The target is a Fermi velocity of 2.4 ×10⁵ m/s, within 0.1 ×10⁵ m/s, among 9 crystals that contain tungsten. We evaluate the candidates singly with PBEsol in VASP 6.6.1. We take the crystal structures as relaxed with LDA and do not relax them again. The known mean atomic mass of all candidates appears in the table below.

| candidate | structure | mean atomic mass (u) |
|---|---|---|
| TaW3 | Fm-3m | 183 |
| TaW | Cmmm | 182 |
| ReW2 | Fmmm | 185 |
| TiWCN | P3m1 | 64 |
| IrW | P4/nmm | 188 |
| AgW | Cmme | 146 |
| ZrWSiN | R3m | 79 |
| AlW | Cmme | 105 |
| PtW | P4/nmm | 189 |

The search draws on earlier results for crystals that contain tungsten, in which the Fermi velocity is mostly higher where the mean atomic mass is higher. The first candidate is PtW, and its Fermi velocity comes out as 5.8 ×10⁵ m/s. The result exceeds the target. We therefore pick ZrWSiN, whose mean atomic mass is lower at 79 u, and obtain 3.5 ×10⁵ m/s. Too high. The next candidate, TiWCN, has a lower mean atomic mass (64 u) and yields 2.4 ×10⁵ m/s. With this result the search finds its crystal and stops after three runs.